# Searching point defects in crystals that contain nitrogen for a given defect formation energy

A crystal is sought among 8 point defects in crystals that contain nitrogen whose defect formation energy lies within 0.30 eV of 4.66 eV. The candidates are calculated in turn with PET-OMAD-S+D3(BJ), run in UPET 0.3.1.

Values of maximum shift of a host atom, known from earlier calculations, are as follows for each candidate.

| candidate | crystal structure | defect | max. shift of a host atom (Å) |
|---|---|---|---|
| ScInN2 | R-3m | Sc-on-In antisite, cell of 32 atoms | 0.1 |
| GaIn2N3 | Pm | Ga interstitial, cell of 25 atoms | 2.0 |
| Al6As3PN2 | P31m | Al-on-As antisite, cell of 36 atoms | 0.5 |
| ZrSi3Ge2N8 | Cc | Si-on-Ge antisite (site 1 of 2), cell of 28 atoms | 0.1 |
| GaInN2 | R3m | N vacancy (next to 3 Ga and 1 In), cell of 27 atoms | 0.3 |
| YSc4GaN6 | P2/m | N vacancy (site 3 of 4), cell of 23 atoms | 0.1 |
| Si3Ge3N8 | R-3m | Ge-on-Si antisite (6-fold site), cell of 28 atoms | 0.1 |
| AlGa6P4N3 | R3m | Al-on-Ga antisite (site 2 of 6), cell of 42 atoms | 0.0 |

Among point defects in crystals that contain nitrogen, earlier results show a common trend: the larger the maximum shift of a host atom, the higher the defect formation energy, in most cases. This trend directs the search.

We start with the Si-on-Ge antisite in ZrSi3Ge2N8, which gives -2.19 eV. The last value is too low. Choosing a larger maximum shift of a host atom leads to the Ga interstitial in GaIn2N3, with a maximum shift of a host atom of 2.0 Å, which gives 4.84 eV. This matches the target of 4.66 eV within the tolerance. The crystal sought has been found.